Adjusting the share of Au replaced by Ag to obtain a target lattice parameter c for TiAu (P4/nmm)

Calculations with PBEsol in the unnamed plane-wave code were used to establish the share of Au replaced by Ag at which TiAu (P4/nmm) attained a lattice parameter c of 6.032 Å, with a tolerance of 0.003 Å. The grid of settings comprised 0, 6.25, 12.5 and 25 % only.

The initial setting was 0 %, giving 6.011 Å. Since the result from the extreme setting used first was too low, all remaining candidates lay on one side of it. The run with 6.25 % followed and yielded 6.031 Å. This was within the tolerance, and the search ended.